This search looks for the biaxial strain in the (11-20) plane at which the volume per atom of MgZn4CdS6 (R3m) comes to 20.15 Å³, within 0.02 Å³, using LDA in CP2K. We can run calculations only at -1, -0.5, 0, +0.5 and +1 %.

At +1 %, the first calculation yields 20.38 Å³. Because stretching a crystal usually gives it more volume, a result that is too high points to +0.5 % as the next setting. That run gives 20.27 Å³. A straight line through the two latest results meets the target near -0.05 %, so the next run uses 0 % and returns 20.16 Å³. This value falls within the tolerance, and the search concludes.

The following table collects every run from this report in the order of execution.

<table>
<tr><th>strain (%)</th><th>volume per atom (Å³)</th></tr>
<tr><td>1</td><td>20.38</td></tr>
<tr><td>0.5</td><td>20.27</td></tr>
<tr><td>0</td><td>20.16</td></tr>
</table>